Finding the biaxial strain in the (0001) plane that gives Zn4TeSe2S (P3m1) its target mean nearest-neighbour distance

At which biaxial strain in the (0001) plane does the mean nearest-neighbour distance of Zn4TeSe2S (P3m1) hit 2.452 Å, within 0.001 Å? We find out by running Stillinger-Weber calculations in LAMMPS. We can run the calculations at -2, -1, 0, +1 and +2 % and at no other settings.

First up is +1 %, giving 2.456 Å.

So far the result is too high. We know that stretching a crystal usually moves its atoms apart, so that points to -1 % as the next setting. It gives 2.447 Å.

From the last two runs, a linear estimate lands at about +0.1 %. The closest setting we can use is 0 %. Result: 2.451 Å.

Close enough to the target of 2.452 Å, so we are done after three runs.